Density of states near the Fermi level of CoAuAs2 (P-3m1) as a function of biaxial strain in the (10-10) plane

The aim is to find the biaxial strain in the (10-10) plane at which the density of states near the Fermi level of CoAuAs2 (P-3m1) reaches 0.742 states/eV per atom, within 0.004 states/eV per atom. Calculations with PBE in FLEUR MaX-R8.1 are used to answer this. Calculations are available only at -1.5, 0, +1.5 and +3 %, so the question can be answered only for these settings.

Starting at 0 %, the calculation returns 0.709 states/eV per atom. A second run at +3 % serves to find the direction, as the first value is too low. This run yields 0.770 states/eV per atom. Drawing a straight line through the two most recent results puts the target near +1.6 %. The closest setting that can be used, +1.5 %, yields 0.742 states/eV per atom. In total three runs were needed, as this result falls within the tolerance.